This search looks for a maximum zone-centre phonon frequency without LO shift of 523.34 cm⁻¹, within 10.00 cm⁻¹, among 13 crystals of space group P3m1. Each candidate is calculated in turn with SevenNet-l3i5 in SevenNet. Earlier calculations give the bulk modulus of each candidate, as listed below.

```
candidate    bulk modulus (GPa)
ScGaInN3                    185
CuAuSnBi                     76
Ti2Co2NiSi4                 145
HfTiVN3                     251
GaCuSO                       71
Hf3Al2W3C4                  169
MnCd4S5                      55
TiNb2CN2                    264
TiV4CN4                     328
NbWC                        211
CoPt2W2Si4                  178
MgCd2Hg3Se6                  43
Cd6TeS5                      49
```

In earlier results for crystals of space group P3m1, a higher bulk modulus usually accompanies a higher maximum zone-centre phonon frequency without LO shift. Candidates are chosen with this in mind.

HfTiVN3 is calculated first. The result is 556.68 cm⁻¹. The value lies above the target, so we move to a lower bulk modulus. NbWC has 211 GPa and gives 523.28 cm⁻¹. With this result inside the tolerance, the search identifies this crystal and stops.